We have been working through 9 sheets that contain iron to find one with a work function of 7.20 eV, within 0.10 eV, by calculating the work function of each candidate in turn with PBE+D3(BJ) in VASP 6.6.1.

Previous calculations provide the mean nearest-neighbour distance for all candidates, which are summarised in the table that follows.

```
candidate	form	mean nearest-neighbour distance (Å)
NbFeTe3	2 layers	2.6569
Fe2TeSe	2 layers	2.4335
NbFeSe4	single layer	2.4415
FeS	single layer	2.1630
FeTe	single layer	2.5462
Mn2FeO6	2 layers	1.9041
FeRuTeC	2 layers	2.1752
FeCoO4	single layer	1.8762
Ca2FeClO3	single layer	2.1806
```

Earlier results for sheets that contain iron show that those with a larger mean nearest-neighbour distance mostly have a smaller work function, and this was used to guide the choice of candidates.

1. We began with FeCoO4 and obtained a work function of 7.51 eV.
2. With the value above the target, we moved to Mn2FeO6, whose mean nearest-neighbour distance of 1.9041 Å is larger, and found 7.25 eV.

That matches the target of 7.20 eV, and the search was complete.